The target is a minimum direct gap of 2.833 eV for Ga4TeSeS2 (single layer), within 0.007 eV. To find the biaxial strain in its plane that gives it, runs with PBE0@PBE in GPAW were made. Structural relaxation preceded the calculations and was done with r2SCAN. Calculations can only be run at 0, +1, +2 and +4 %.

At 0 %, the first run gives 2.885 eV. A value that is too high, from a first run at an extreme setting, leaves settings on one side only. Next in line was +2 %, which gave 2.838 eV. Since the result falls within the tolerance of the target, the search ends.